## Identifying a candidate with the required formation energy among crystals that contain gallium

Using Quantum ESPRESSO 7.5 with PBEsol, the formation energy is calculated for candidates from 15 crystals that contain gallium, one at a time, until one reaches -1.43 eV/atom within 0.08 eV/atom. The mean atomic mass is already known for every candidate and is listed below.

```
candidate	structure	mean atomic mass (u)
Ga2InSb3	R3	103
Ga3In2As4P	I-4m2	77
LiGaO2	R-3m	27
Ga2AsP	Cm	61
Ga5PtW2	P4/mmm	114
Ga5SbAs4P2	R3	69
Al7GaN8	Cm	23
Mg3GaInO6	R3m	32
GaIn3AsP3	Amm2	73
Ga4PN3	P-43m	44
Al6GaSb7	I-4m2	77
AlGaSbAs	Pmm2	73
Al3Ga2In3N8	Pm	42
Al3GaInSb5	Imm2	87
Al5GaAs3P3	P3m1	44
```

In earlier work on crystals that contain gallium, those with a higher mean atomic mass were mostly found to have a higher formation energy. Candidates are picked with this in mind.

1. Al3GaInSb5 is taken first, and its formation energy is -0.10 eV/atom.
2. With the value above the target, a candidate with a lower mean atomic mass is needed, and Al3Ga2In3N8 (42 u) gives -0.67 eV/atom.
3. The result lies above the target. The next choice, Al7GaN8, has a lower mean atomic mass of 23 u and gives -1.38 eV/atom.

That matches the target of -1.43 eV/atom to within tolerance, so this crystal is the one sought, found after three runs.